**Identifying a crystal with a given band gap among crystals of space group P-4m2**

Which of 12 crystals of space group P-4m2 has a band gap of 1.631 eV, within 0.080 eV? The band gap is calculated for one candidate at a time with PBEsol in FLEUR MaX-R8.1. Relaxation of the crystal structures had been carried out earlier, with r2SCAN. The table below lists the known mean atomic mass of every candidate.

```
candidate,mean atomic mass (u)
Zr2GaSb3,103
TlCuSe2,106
Al3CuAs2S2,45
Pb2SeS,131
YNbO4,41
Ti2CuSb3,87
Al2SbAs,63
In2SbAs,107
Al3CuAs2Se2,57
Ge3Pb,106
Be2SeS,32
ZrTi3O8,30
```

Among crystals of space group P-4m2, a higher mean atomic mass has mostly gone together with a smaller band gap in earlier results, and the choice of candidates is guided by this. The search begins with ZrTi3O8. Its band gap is 2.051 eV. The result lies above the target. Moving to a higher mean atomic mass, we calculate YNbO4 (mean atomic mass 41 u) and find 1.655 eV. The search thus ends with this crystal, which meets the target within the tolerance.